At which biaxial strain in the (0001) plane does the mean nearest-neighbour distance of K3Sb2Cl9 (P321) reach 2.7259 Å, within 0.0006 Å? Calculations with r2SCAN in VASP answer this. Calculations can be done for -3, -1.5, 0, +1.5 and +3 % and for no other setting.

The search begins with a run at -3 %, which gives 2.7190 Å. So far the result is too low. Since stretching a crystal usually moves its atoms apart, the next run uses 0 %. The result is 2.7262 Å.

The result lies within the tolerance. No further runs are needed. By interpolation, the value would be exactly 2.7259 Å at about -0.12 %.